The pressure at which the mean nearest-neighbour distance of Lu (hcp) attains 3.297 Å, to within 0.007 Å, is to be determined. For this purpose, calculations are carried out with PBEsol using GPAW 26.7.0. The settings open to calculation are restricted to 0, 2, 4 and 8 GPa.

A first calculation is made at 0 GPa, giving 3.333 Å.

The value obtained so far is too high. Since pressure usually brings the atoms closer together, the next run is made at 4 GPa, which gives 3.258 Å.

A linear estimate from the last two runs places the target at about 1.9 GPa. The run is therefore made at 2 GPa, the nearest available setting, and yields 3.293 Å.

With this result the target of 3.297 Å is reached within the tolerance, and the search is ended.